Among 9 crystals that contain nitrogen, we look for one with an effective hole mass of 0.65 mₑ within 0.05 mₑ. SCAN calculations in VASP handle one candidate after the other. A prior relaxation with PBEsol provides the crystal structures for these calculations.

The following table lists the band gap for each candidate, taken from earlier calculations.

```
candidate          band gap (eV)
Al2Ga3InN6 (P3m1)           1.18
ScInN2 (R-3m)               1.44
Zn4SiGe2SnN8 (P1)           2.02
Ga2InN3 (P3m1)              0.72
TaRuCN (R3m)                0.37
ScAlGa2N4 (P-42m)           2.95
LiNO3 (R-3c)                3.52
Sc3In2N5 (R-3m)             1.60
ScGaInN3 (P3m1)             2.06
```

Earlier results for crystals that contain nitrogen show that those with a larger band gap mostly have a larger effective hole mass. This guides the choice among the candidates. The search begins with LiNO3, which gives 3.64 mₑ. The result exceeds the target. We pick Al2Ga3InN6, with a smaller band gap of 1.18 eV, and obtain 0.62 mₑ. This crystal reaches the target of 0.65 mₑ within the tolerance, and the search stops.